Using PBEsol in Quantum ESPRESSO 7.5, we search for the pressure at which the density of La3Mn3Al2C2 (P-4m2) equals 6.36 g/cm³ within 0.05 g/cm³. Only the settings 0, 4, 8 and 12 GPa are available for runs.

Run 1 at 12 GPa gives 6.64 g/cm³. It is known that pressure raises the density. With the value too high, the next setting is 8 GPa, and it gives 6.38 g/cm³. The result meets the target of 6.36 g/cm³ within tolerance, and the search is complete.